Using the unnamed code with r2SCAN, the product of resistivity and mean free path was computed candidate by candidate to find which of 11 crystals of space group I4/mmm that contain copper comes to 6.84 ×10⁻¹⁶ Ω m² within 0.20 ×10⁻¹⁶ Ω m². From earlier calculations, the volume per atom is already known for every candidate. These values are collected below.

```
candidate  volume per atom (Å³)
Nb3Cu2                     15.6
Cu2Pt                      12.7
Cu2PtRh                    13.1
TiAl4Cu                    18.5
CuAg2                      15.4
Ta3Cu2                     15.6
V3Cu2                      12.5
Ta2CuIr                    15.3
NiCu2                      11.0
SrCu2Ge2                   18.4
Cu2AgPt                    13.8
```

Earlier results for crystals of space group I4/mmm that contain copper show that those with a larger volume per atom mostly have a larger product of resistivity and mean free path. This trend guided the choice of candidates.

To begin, Ta2CuIr is taken, giving a product of resistivity and mean free path of 8.97 ×10⁻¹⁶ Ω m². Too high. A crystal with a smaller volume per atom is chosen, Cu2Pt (12.7 Å³), and gives 8.19 ×10⁻¹⁶ Ω m². As the value is above the target, NiCu2 is chosen next for its smaller volume per atom of 11.0 Å³, and it gives 6.71 ×10⁻¹⁶ Ω m². Hence this crystal is the one being looked for, and no further candidates need to be examined.